The goal is to find the pressure that gives Zr2HfSiC4 (P3m1) a lattice parameter c of 11.36 Å, within 0.01 Å. Calculations with HSE06 in VASP are used for this. Results can be computed for 0, 2.5, 5 and 10 GPa, but not for any other setting.

The first run, at 10 GPa, gives 11.22 Å. So far the result is too low. Since pressure usually shortens the lattice parameters, the next setting should be 5 GPa. The run with 5 GPa gives 11.30 Å. The value moved toward the target, but it did not reach it. So I went further, to 2.5 GPa. The result is 11.34 Å. The direction of the last step was correct. It was just too small. A run further on, at 0 GPa, gives 11.39 Å. The settings 0 GPa and 2.5 GPa are neighbours. The target of 11.36 Å lies between their results. Neither result is within the tolerance. The closest one is 2.5 GPa, with 11.34 Å. A straight line between the two results reaches the target at about 1.5 GPa.